The biaxial strain in the (001) plane is to be found at which TaNb2C3 (Immm) has a mean nearest-neighbour distance of 2.1776 Å, within 0.0020 Å. Calculations are done with PET-OMAD-S in UPET. No settings other than -2, -1, 0, +1 and +2 % are available for runs.

The first run is made at 0 %. Result: 2.2118 Å. The value so far is too high. Since stretching a crystal usually moves its atoms apart, -1 % was run next. It gave 2.1999 Å. A straight line through the last two runs reaches the target at about -2.9 %. The nearest available setting, -2 %, gives 2.1777 Å. With this, the target of 2.1776 Å is matched within the tolerance. The search ends here.